For GaAs (zinc blende), the goal is a volume per atom of 29.76 Å³, with a tolerance of 0.30 Å³. The setting to vary is the share of Ga replaced by In, and each run is a PBE calculation in VASP 6.6.1. The available runs cover 0, 25, 50, 75 and 100 % and nothing in between.

At 0 %, the first calculation yields 23.72 Å³. The search began at one boundary of the settings, where the value proved too low. Moving to the only side left, it tries 25 % and finds 25.21 Å³. Since the last step helped but fell short, the next run is at 75 %, further in the same direction. It returns 28.12 Å³. The value moved toward the target without reaching it. Going further on, to 100 %, gives 29.65 Å³. This lies close enough to the target to end the search.